We search for the biaxial strain in the (001) plane that brings the volume per atom of Pb4Te2SeS (Pmm2) to 32.668 Å³ ± 0.060 Å³, using PBE in Quantum ESPRESSO. Calculations are available only at -1.6, -0.8, 0, +0.8 and +1.6 %.

The first run, at 0 %, gives 32.004 Å³. Because stretching a crystal usually gives it more volume, a value that is too low points to +1.6 % as the next setting. That run gives 32.662 Å³. This meets the target within the tolerance, which ends the search.